Among 11 crystals of space group P3m1 that contain boron, we look for one with a minimum optical phonon frequency within 4.0 cm⁻¹ of 99.3 cm⁻¹. Calculations with PET-OMat-S in UPET are run for one candidate at a time.

The bulk modulus of the candidates, from earlier calculations, is as follows.

```json
[
  {"candidate": "TaGe2B", "bulk modulus (GPa)": 94},
  {"candidate": "GaIn2BBi4", "bulk modulus (GPa)": 36},
  {"candidate": "InBPN", "bulk modulus (GPa)": 122},
  {"candidate": "Al2InBAs4", "bulk modulus (GPa)": 67},
  {"candidate": "GaBPN", "bulk modulus (GPa)": 148},
  {"candidate": "VSnBC", "bulk modulus (GPa)": 90},
  {"candidate": "AlBPN", "bulk modulus (GPa)": 155},
  {"candidate": "Ga5BP6", "bulk modulus (GPa)": 83},
  {"candidate": "Ga2InB3N6", "bulk modulus (GPa)": 211},
  {"candidate": "GaB5As3P3", "bulk modulus (GPa)": 124},
  {"candidate": "Al2BSbAs2", "bulk modulus (GPa)": 66}
]
```

For crystals of space group P3m1 that contain boron, earlier results show that bulk modulus and minimum optical phonon frequency mostly rise together: a higher bulk modulus usually means a higher minimum optical phonon frequency. The choice follows from this. Our first choice is InBPN, and its minimum optical phonon frequency is 126.2 cm⁻¹. Too high. A lower bulk modulus should help, so the next candidate is TaGe2B, with a bulk modulus of 94 GPa. It gives 101.7 cm⁻¹. No further crystals need to be checked, since this one is within the tolerance of the target.